Which of 9 crystals of space group I4/mmm has a density of 9.1 g/cm³, within 0.2 g/cm³? I calculate the density with LDA in GPAW, one candidate at a time.

I already have the mean atomic mass for every candidate, as listed here.

| candidate | mean atomic mass (u) |
|---|---|
| CaFe2As2 | 60.3 |
| Sn2Pb2Se3S | 115.1 |
| VGe2 | 65.4 |
| ZrPb2O4 | 81.4 |
| C | 12.0 |
| NbGe2 | 79.4 |
| TaGe2 | 108.7 |
| NiCuSn | 80.3 |
| Re2W | 185.4 |

For crystals of space group I4/mmm, a higher mean atomic mass has mostly gone with a higher density in earlier results, and this guided my choice.

Starting with C, I obtain a density of 3.4 g/cm³. To bring the value up, I pick VGe2, with a higher mean atomic mass (65.4 u), and get 7.8 g/cm³. Drawing a straight line through the last two results, I expect the target at a mean atomic mass of about 81.2 u. ZrPb2O4, with 81.4 u, is nearest and gives 9.0 g/cm³. It matches the target of 9.1 g/cm³, so the search ends with this crystal.